### Finding a crystal among crystals that contain potassium that has the wanted formation energy

Question: which of 10 crystals that contain potassium reaches a formation energy of -1.50 eV/atom, to within 0.09 eV/atom? Candidates are run one after another with PBEsol in Quantum ESPRESSO. The table below lists the volume per atom of each candidate, as found in earlier calculations.

```
candidate,volume per atom (Å³)
KNaTa2O6 (Amm2),12.375
K4HgAs2 (R-3m),36.850
CsK3Ag4F12 (P422),16.286
K3TaNbSbO9 (Amm2),12.630
K2MnCuF6 (Fm-3m),13.485
K2Na2Br2O (I4/mmm),27.438
KScHf2O6 (P4/mmm),13.014
KYTe2 (R-3m),34.157
K4HCl3 (Pm-3m),28.951
K3Ag (Cu3Au type),44.402
```

Among crystals that contain potassium, a larger volume per atom has mostly gone with a higher formation energy in earlier results, and the search uses that as a guide.

Starting with CsK3Ag4F12, we get -1.85 eV/atom.

Since that is too low, we pick K2Na2Br2O, whose volume per atom is larger at 27.438 Å³. Its result is -1.46 eV/atom.

This crystal is the one we were after, and the search ends.